A search was made for the biaxial strain in the (0001) plane at which the volume per atom of CdH2O2 (P-3m1) equals 9.99 Å³ to within 0.01 Å³, using PBE+D3(BJ) as implemented in CP2K. Calculations are available only at -2.4, -1.6, -0.8 and 0 %, so the search is confined to these settings.

The search begins at 0 %, where the value is 10.09 Å³.

It is known that stretching a crystal usually gives it more volume. As the result so far was too high, the search continued with -1.6 %, yielding 9.91 Å³.

A straight line through the last two results reaches the target at about -0.89 %. The nearest available setting is -0.8 %, which gives 10.00 Å³.

That result falls within the tolerance, which brought the search to an end.

The runs described above are listed in the following table in the order in which they were carried out.

```
strain (%)  volume per atom (Å³)
0                          10.09
-1.6                        9.91
-0.8                       10.00
```